### A wanted mean nearest-neighbour distance for Co2NiSi6 (P-3m1): finding the right pressure

At which pressure does the mean nearest-neighbour distance of Co2NiSi6 (P-3m1) come to 2.2774 Å, within 0.0020 Å? This is found out here by a series of calculations with optB88-vdW, carried out in VASP. It should be kept in mind that runs are possible at 0, 2, 4, 6 and 8 GPa and at no other settings.

First, the calculation is run at 0 GPa, giving 2.3105 Å. The result obtained so far is too high. This can be corrected by using the fact that pressure usually brings the atoms closer together. On that basis 2 GPa is chosen, giving 2.3016 Å. A linear estimate from the last two runs puts the target at about 7.4 GPa. Since the nearest setting that can be used is 8 GPa, the next run is made there. It gives 2.2780 Å. This is within the tolerance, so the search is complete.